The search looks among 15 crystals of space group P4/mmm for one with a mean nearest-neighbour distance of 2.98 Å, within 0.03 Å. Each candidate is calculated in turn with PET-OMAD-S in UPET. Each candidate's mean atomic mass is known beforehand, as listed below.

```json
[
  {"candidate": "CdPbS2", "mean atomic mass (u)": 95.93},
  {"candidate": "TeSe3", "mean atomic mass (u)": 91.13},
  {"candidate": "CsLiZnF4", "mean atomic mass (u)": 40.17},
  {"candidate": "Sn2SbAs", "mean atomic mass (u)": 108.53},
  {"candidate": "Ba3GeSe4", "mean atomic mass (u)": 100.06},
  {"candidate": "LaPbTe2", "mean atomic mass (u)": 150.33},
  {"candidate": "ReMoO6", "mean atomic mass (u)": 47.27},
  {"candidate": "BaSrAl8", "mean atomic mass (u)": 44.08},
  {"candidate": "Ti2TaNbRu4", "mean atomic mass (u)": 96.73},
  {"candidate": "HfTi3", "mean atomic mass (u)": 80.52},
  {"candidate": "MgCd4Ag5", "mean atomic mass (u)": 101.33},
  {"candidate": "TiTaNbAl5", "mean atomic mass (u)": 57.08},
  {"candidate": "LiHf2BiO6", "mean atomic mass (u)": 66.89},
  {"candidate": "CuAgBr2", "mean atomic mass (u)": 82.81},
  {"candidate": "Nb6PdPt", "mean atomic mass (u)": 107.37}
]
```

The search was guided by earlier results for crystals of space group P4/mmm. In these, the mean nearest-neighbour distance is mostly larger where the mean atomic mass is higher.

The search starts with CuAgBr2. The result is 2.75 Å.

The result is below the target. So the next candidate has a higher mean atomic mass: MgCd4Ag5, at 101.33 u. It gives 2.85 Å.

This is too low. A crystal with a higher mean atomic mass is next. This is Nb6PdPt, with a mean atomic mass of 107.37 u. It gives 2.80 Å.

The value for Nb6PdPt moved away from the target, against expectation. The mean atomic mass is therefore not the whole story. The search goes on. As the value was too low, I moved to Sn2SbAs, whose mean atomic mass of 108.53 u is higher. It gave 2.96 Å.

This crystal is the one sought. The search needed four runs in total.